The task is to find a net spin moment per atom of 1.194 μB, within 0.080 μB, among 9 films with (010) faces. Candidates are calculated one at a time using PBE in VASP 6.6.1. The table lists the density of states near the Fermi level for each candidate, taken from earlier calculations.

| candidate | crystal structure | film | DOS within 0.2 eV of the Fermi level (states/eV per atom) |
|---|---|---|---|
| Fe4Ni(010) | Fmmm | 6.0 Å | 0.975 |
| Al3CoNi2(010) | Cmmm | 18.4 Å | 0.571 |
| MnIrSi(010) | Pnma | 7.7 Å | 0.591 |
| CoRhAs(010) | Pnma | 7.6 Å | 1.037 |
| VBiN2F2(010) | Cmmm | 7.5 Å | 0.470 |
| FeB(010) | Pnma | 7.4 Å | 0.921 |
| FeNiB2(010) | Amm2 | 8.7 Å | 0.532 |
| NbMn(010) | Cmmm | 11.3 Å | 1.015 |
| Fe3CoNiPd(010) | Amm2 | 5.6 Å | 1.103 |

Candidates are chosen using a trend seen in earlier results for films with (010) faces. Those with a higher density of states near the Fermi level mostly show a larger net spin moment per atom.

First, Fe4Ni(010): the result is 2.292 μB. Since the value is above the target, we turn to MnIrSi(010), with a lower density of states near the Fermi level of 0.591 states/eV per atom. It returns 1.230 μB. This crystal falls within the tolerance and is therefore the match. The search took two runs.